### Biaxial strain in the (0001) plane required for a given density of In4As3P (R3m)

Problem: find the biaxial strain in the (0001) plane at which the density of In4As3P (R3m) reaches 4.780 g/cm³ within 0.020 g/cm³. The density is calculated with LAK in VASP. Runs can be performed at 0, +1.5, +3 and +4.5 %, and at no other setting.

The first run, at 0 %, gives 5.099 g/cm³. Present result: too high. Relevant relation: stretching a crystal usually lowers its density. Next setting: +3 %. Result at +3 %: 4.877 g/cm³. A straight line through the two most recent runs puts the target at roughly +4.3 %. The next run uses +4.5 %, the closest possible setting, and yields 4.769 g/cm³. The deviation from 4.780 g/cm³ is within the tolerance. The search is complete after three runs.

A complete record of the runs, in the order carried out, is given below.

| strain (%) | density (g/cm³) |
|---|---|
| 0 | 5.099 |
| 3 | 4.877 |
| 4.5 | 4.769 |